At which biaxial strain in the (100) plane does the density of Zr5HfC6 (C2/m) reach 7.606 g/cm³, within 0.010 g/cm³? PET-OMAD-S calculations in UPET answer this. Calculations are limited to the settings 0, +0.75, +1.5 and +2.25 %.

A first calculation at 0 % yields 7.735 g/cm³. The current result is too high. Because stretching a crystal usually lowers its density, the step goes to +1.5 %. It gives 7.599 g/cm³.

That meets the target 7.606 g/cm³ within the tolerance. Search complete after two runs. Between the runs, interpolation gives about +1.423 % for a value of exactly 7.606 g/cm³.